Among 9 crystals that contain aluminium, one with a formation energy of -0.608 eV/atom, within 0.050 eV/atom, is to be found. Candidates are calculated one by one with PBE in VASP.

Earlier calculations give the mean nearest-neighbour distance of each candidate, listed in the table below.

| candidate | structure | mean nearest-neighbour distance (Å) |
|---|---|---|
| AlNi | P2_13 | 2.4153 |
| ScAl5N6 | R3 | 1.9168 |
| Sc2Al3InN6 | Cm | 2.0975 |
| Al2GaIn2N5 | Cm | 1.9688 |
| AlInCoRu | P4mm | 2.6020 |
| YSc2AlN4 | C2/m | 2.2071 |
| Ti2Al2Ni2CuRu | P4mm | 2.5732 |
| AlCuMo2 | P4/mmm | 2.6268 |
| Al2CoNi2 | Imm2 | 2.4157 |

Earlier calculations on crystals that contain aluminium show that the formation energy mostly increases with the mean nearest-neighbour distance. This rule, which we apply only to crystals that contain aluminium, guides the choice.

Our first choice is Al2CoNi2, which gives -0.262 eV/atom.

We are above the target, so we move to YSc2AlN4, with a smaller mean nearest-neighbour distance of 2.2071 Å. Its result is -1.529 eV/atom.

A straight line through the last two results puts the target at a mean nearest-neighbour distance of about 2.3587 Å. Of the remaining crystals, AlNi comes nearest (2.4153 Å), and it gives -0.638 eV/atom.

We have found the crystal we were looking for, which ends the search.